At which biaxial strain in the (001) plane does Cu3Ag3Sn2 (Pmm2) have an in-plane stress of -2.56 GPa, within 0.20 GPa? We answer this question with PBEsol calculations in VASP. For this question, the available settings are -2, -1, +1 and +2 %, and we cannot compute any values in between.

The search starts at +1 %, where the result is 1.01 GPa.
The current value is too high, and more stretching needs more tensile stress. The next setting is therefore -1 %. It returns -1.21 GPa.
A linear estimate from the last two points puts the target at about -2.2 %. The closest setting available is -2 %, and it yields -2.63 GPa.
This lies within the tolerance of the target, so the search ends after three runs.

To keep track of the steps, the table below sets out every run in the order in which it happens.

| strain (%) | in-plane stress (GPa) |
|---|---|
| 1 | 1.01 |
| -1 | -1.21 |
| -2 | -2.63 |